Search for a specified mean nearest-neighbour distance in crystals that contain sodium

Using PET-OMAD-S in UPET 0.3.1, we calculate the mean nearest-neighbour distance of 13 crystals that contain sodium one by one until a value of 3.4127 Å, within 0.0500 Å, is found.

The table below gives the known mean atomic mass for every candidate.

| candidate | structure | mean atomic mass (u) |
|---|---|---|
| Cs3KNa4Se4 | P-43m | 70.5 |
| Na4Br3Cl | Pm-3m | 45.9 |
| Na3AsSe4 | P-42_1c | 57.5 |
| NaAg2BiTe4 | I-42m | 119.8 |
| Na2Mg3Te4 | P-43m | 69.9 |
| Na2PtC2 | P-3m1 | 53.0 |
| Na4Mg3ZnAs4 | I-42m | 44.2 |
| Na3W4O12 | Im-3m | 52.4 |
| NaLiCu2Te2 | P-3m1 | 68.7 |
| NaBi | P4/mmm | 116.0 |
| NaLiCl2 | P4/mmm | 25.2 |
| KNaI2 | P4/mmm | 79.0 |
| NaRhO2 | R-3m | 39.5 |

For crystals that contain sodium, earlier results indicate that the mean nearest-neighbour distance is mostly larger where the mean atomic mass is higher. This trend guides the search. As the first candidate, Na2Mg3Te4 has a mean nearest-neighbour distance of 2.8741 Å. To raise the result, we select NaBi, with a higher mean atomic mass of 116.0 u. Its value is 3.3876 Å. This matches the target of 3.4127 Å, so the search ends with this crystal.